For HfTi3N4 (Cmmm), the mean nearest-neighbour distance depends on the biaxial strain in the (100) plane. This search finds the biaxial strain in the (100) plane that gives a mean nearest-neighbour distance of 2.1573 Å, within 0.0020 Å. The calculations are done with PET-OMat-S in UPET. Calculations are restricted to the settings 0, +1, +2 and +3 %.

The first run is at 0 %. It gives 2.1534 Å. The current value is too low. It is known that stretching a crystal usually moves its atoms apart. The search therefore moves to +1 %, which gives 2.1634 Å. Between 0 % and +1 % there is no further setting to try. The target of 2.1573 Å falls between their two results, but both miss the tolerance. The best available setting is 0 %, which gives 2.1534 Å. A linear estimate puts the target at roughly +0.4 %.